Matching a wanted band gap among crystals of space group P1

We look among 13 crystals of space group P1 for a band gap of 5.907 eV, within 0.100 eV. The band gap is computed for a single candidate at a time, using GLLB-SC in GPAW 26.7.0. The atom positions and cell shapes come from an earlier relaxation with PBE.

We already know the mean atomic mass of all candidates. Here it is.

| candidate | mean atomic mass (u) |
|---|---|
| MgZnGeSnN4 | 42.13 |
| HgCdTe2 | 142.05 |
| ZrZn4Si2GeN8 | 37.10 |
| Si2GeSnO8 | 31.29 |
| Li3TaTe4O12 | 45.21 |
| GaBiSb2Se6 | 99.60 |
| Si2Ge3SnN8 | 36.06 |
| Ga4Se3S3 | 61.20 |
| TaNbAl2N4O2 | 41.58 |
| YScNb2O8 | 37.31 |
| Mg4Si2GeSnN8 | 28.55 |
| SiGe4SnN8 | 39.24 |
| Mg3Si2Ge2SnN8 | 31.57 |

Among crystals of space group P1, a higher mean atomic mass mostly goes with a smaller band gap, according to earlier results. The search uses this to pick the next candidate. The search begins with ZrZn4Si2GeN8. The calculation gives 3.820 eV. That falls short. Next is Si2GeSnO8, whose mean atomic mass is lower at 31.29 u. The calculation yields 5.964 eV. That matches the target of 5.907 eV. The search ends here, after two runs.